Problem: among 13 crystals of three elements, find one with a band gap within 0.20 eV of 2.30 eV. Method: WC, in GPAW 26.7.0, calculating one candidate after another. Before these calculations, the structures were relaxed with a different method, PBE.

The table below lists the candidates with their mean atomic mass, which is already known.

```
candidate  structure  mean atomic mass (u)
FeCo2Si      Heusler                  50.4
MgHf2O5         Cmcm                  57.7
Li2SnPb      Heusler                  84.9
ZrHf3O8          P-1                  62.9
BaMoO4        I4_1/a                  49.5
LaIr3Si2      P6/mmm                 128.6
ZrCoSi2       Pmn2_1                  51.6
WMoN2          P-6m2                  77.0
Li2HfF6        P-31m                  34.0
K2PdC2         P-3m1                  41.7
LiMnF3          R-3c                  23.8
Ga5AsP4           Cm                  54.7
WSiC2            R3m                  59.0
```

Among crystals of three elements, a higher mean atomic mass mostly goes with a smaller band gap, according to earlier results. This helps us choose the next candidate. The first candidate is ZrHf3O8, and its band gap comes out as 4.35 eV. We are above the target, so we move to Li2SnPb, with a higher mean atomic mass of 84.9 u. Its result is 0.00 eV. Drawing a straight line through the last two points, we expect the target near a mean atomic mass of 73.3 u. The closest remaining candidate is WMoN2, at 77.0 u, which yields 0.00 eV. The last step is to compare the remaining candidates with the range the search now calls for. By the search rule and the results so far, a mean atomic mass between 62.9 u and 77.0 u is needed to reach 2.30 eV. None of the untried candidates has one. With three runs made in total, the search ends, and the closest result belongs to ZrHf3O8, with 4.35 eV.